Finding the strain along [0001] under uniaxial stress at which GaN (wurtzite) reaches a target volume per atom

We seek the strain along [0001] under uniaxial stress at which the volume per atom of GaN (wurtzite) reaches 11.430 Å³ within 0.010 Å³, using calculations with AM05 in SIESTA. The accessible settings are limited to -3, -2, -1 and 0 %.

Starting at -3 %, the result is 11.299 Å³.
The current value is too low, and stretching a crystal usually gives it more volume. Accordingly, -1 % is tried next and yields 11.432 Å³.
This is within tolerance of the target, and the search ends.